**Finding a target ionisation energy among films that contain arsenic**

We looked for a crystal among 11 films that contain arsenic whose ionisation energy is 5.178 eV, within 0.020 eV, calculating one candidate at a time using PBE in GPAW. For reference, here is the mean nearest-neighbour distance of every candidate, taken from previous calculations.

| candidate | crystal structure | film | mean nearest-neighbour distance (Å) |
|---|---|---|---|
| TlAs(110) | zinc blende | 11.2 Å | 2.728 |
| GaAs(110) | zinc blende | 6.1 Å | 2.488 |
| GaAlAs2(100) | C2 | 8.1 Å | 2.467 |
| GaIn2Sb2As(11-20) | P3m1 | 9.0 Å | 2.666 |
| Cd2AsCl(11-20) | P3m1 | 9.0 Å | 2.584 |
| AlInAsP(11-20) | P3m1 | 10.3 Å | 2.456 |
| Al2Ga2InAs5(010) | Cm | 6.2 Å | 2.493 |
| AlIn2As2P(11-20) | P3m1 | 6.3 Å | 2.516 |
| AlGa5As6(010) | Cm | 12.2 Å | 2.480 |
| Al2GaAsP2(010) | Imm2 | 17.6 Å | 2.392 |
| InAs(110) | zinc blende | 8.7 Å | 2.654 |

Among films that contain arsenic, a larger mean nearest-neighbour distance has mostly gone with a lower ionisation energy in earlier results, and the search uses this.

The first candidate is InAs(110), whose ionisation energy comes out at 4.902 eV. The value falls short, which points to a crystal with a smaller mean nearest-neighbour distance. Next is AlIn2As2P(11-20) (2.516 Å), giving 5.174 eV. That matches the target of 5.178 eV, and the search ends with this crystal.